## Mean nearest-neighbour distance of HfSe2 (CdI2 type) and the biaxial strain in the (0001) plane required for a given value

At what biaxial strain in the (0001) plane does the mean nearest-neighbour distance of HfSe2 (CdI2 type) reach 2.6286 Å, within 0.0005 Å? Calculations with LDA in GPAW 26.7.0 are used to answer this. Results can be obtained at -1.5, -1, -0.5 and 0 % and at no other setting.

The first calculation, at 0 %, yields 2.6349 Å. The search has so far produced a value that is too high. Because stretching a crystal usually moves its atoms apart, it proceeds to -0.5 %, where the result is 2.6315 Å. A straight line through the last two runs reaches the target at about -0.93 %. The nearest available setting, -1 %, gives 2.6285 Å. The result meets the target within the tolerance, and the search stops here, after three runs.